**Adjusting share of Si replaced by Ge to reach a target mean nearest-neighbour distance in Si3N4 (P6_3/m)**

This search finds the share of Si replaced by Ge that brings the mean nearest-neighbour distance of Si3N4 (P6_3/m) to 1.8345 Å, with a tolerance of 0.0050 Å. All runs were done with PBEsol in VASP 6.6.1. Only the settings 0, 33.3, 50, 83.3 and 100 % can be used here, so any value in between has to be judged from these runs.

At 33.3 %, the result is 1.7487 Å. The value is below the target. With only one point we cannot tell the direction, so we try 50 %, which gives 1.7622 Å. We moved toward the target but did not reach it, so we continue to 83.3 %. The result is 1.8061 Å. The direction was right, but the step was too short. The next run, further on at 100 %, gives 1.8355 Å. This falls inside the tolerance, so no further runs are needed. In total the search took four runs.